Runs with HSE06@PBE in GPAW determine the biaxial strain in the (100) plane at which Al4GaInN6 (Cm) has a band gap of 3.739 eV, within 0.003 eV. A separate method, PBEsol, supplies the relaxed crystal structures used here. Runs are possible at -1.6, -0.8, 0, +0.8 and +1.6 % only.

Starting at 0 %, the calculation gives 3.712 eV.

This is below the target. One run does not show which way to move, so a second run follows at -1.6 %. It gives 3.737 eV.

This result is close enough to 3.739 eV, and the search ends after two runs.